The question addressed was at what biaxial strain in the (0001) plane the mean nearest-neighbour distance of MnB2 (P6/mmm) would be 1.9303 Å, with a tolerance of 0.0040 Å. It was answered by a series of AM05 calculations in VASP. The calculations were restricted to -3, -1.5, 0, +1.5 and +3 %, and no other settings were available.

The first run, at 0 %, gave 1.8977 Å. The current value was too low, and because stretching a crystal usually moves its atoms apart, the search turned to the side this implied. At +3 % the result was 1.9388 Å. The results at 0 % and +3 % bracketed the target. A run at +1.5 %, which lay between them, gave 1.9181 Å. Between the neighbouring settings +1.5 % and +3 % the value passed the target of 1.9303 Å, yet both results remained outside the tolerance. Setting +3 % gave the closest value, 1.9388 Å, and a straight line through the two results reached the target near +2.4 %.

All runs from the preceding account are collected in the table below, in chronological order.

| strain (%) | mean nearest-neighbour distance (Å) |
|---|---|
| 0 | 1.8977 |
| 3 | 1.9388 |
| 1.5 | 1.9181 |